The aim is to identify, among 14 films that contain aluminium, one with a work function of 4.15 eV (within 0.03 eV), calculating candidates one after another with PBEsol in GPAW. Each candidate's mean nearest-neighbour distance has been obtained in earlier calculations. The values are summarised in the following table.

\begin{tabular}{lrrr}
\hline
candidate & crystal structure & film & mean nearest-neighbour distance (Å) \\
\hline
Mg2Al3B10(11-20) & – & 8 Å, Mg at the surface & 1.885 \\
Al2GaCu2(11-20) & P3m1 & 4.1 Å & 2.486 \\
TaAl(110) & P4/mmm & 11.9 Å & 2.783 \\
AlGa(10-10) & R-3m & 6.7 Å & 2.799 \\
AlIn2Sn3(010) & – & 10 Å, Al at the surface & 2.938 \\
Mg2Al10Cd3(100) & – & 7 Å, Mg at the surface & 2.796 \\
NbAl12(001) & Im-3 & 11.4 Å & 2.723 \\
Al5CoNi(010) & Cm & 7.0 Å & 2.417 \\
SrAl4(100) & I4/mmm & 13.2 Å & 2.783 \\
Al4Ga5In(10-10) & – & 8 Å, In at the surface & 2.791 \\
Al2CuSiN4(11-20) & P-6m2 & 7.9 Å & 1.819 \\
VAl(11-20) & WC type & 4.1 Å & 2.484 \\
MgAl2(0001) & – & 7 Å, Al at the surface & 2.960 \\
AlCo(11-20) & R-3m & 6.7 Å & 2.416 \\
\hline
\end{tabular}

Earlier results for films that contain aluminium show that those with a larger mean nearest-neighbour distance mostly have a smaller work function. This trend guided the choice of candidates. First in line is AlIn2Sn3(010), yielding 4.08 eV. Since the value is below the target, the next choice is AlGa(10-10), whose mean nearest-neighbour distance is smaller at 2.799 Å. The result is 4.17 eV. Hence this crystal is the one being looked for, and no further candidates need to be examined.